Which of 10 crystals of two elements has a refractive index of 2.14, within 0.06? Candidates are calculated one by one with r2SCAN+D3(BJ)-ATM in the unnamed code.

Earlier calculations supply band gap for all candidates, listed below.

```
candidate          band gap (eV)
GeO2 (Pbcn)                  2.9
MgTe (wurtzite)              3.2
MgCl2 (R-3m)                 6.5
LiCl (rock salt)             7.4
GeS2 (P4_2/nmc)              1.5
ZnS (zinc blende)            2.8
NaF (rock salt)              7.4
MoS2 (P6_3/mmc)              1.1
GaP (zinc blende)            1.8
SrO (rock salt)              3.8
```

Among crystals of two elements, earlier results link a larger band gap to a lower refractive index in most cases. The search uses this to pick the next candidate.

Starting point GaP, result 3.05. The result is above target, so MgCl2, with a larger band gap of 6.5 eV, is next. It gives 1.66. Result too low. Next candidate SrO, band gap 3.8 eV, smaller than before. Result 1.88. This lies below the target. A crystal with a smaller band gap is tried next: ZnS, at 2.8 eV. The result is 2.33. From a linear estimate, the target lies at a band gap of about 3.2 eV. MgTe has 3.2 eV and yields 2.23. After five runs, the search stops here. The trend in the results and the search rule place the wanted band gap between 3.2 eV and 3.8 eV, and no untried crystal has a value there. The nearest was MgTe's, at 2.23.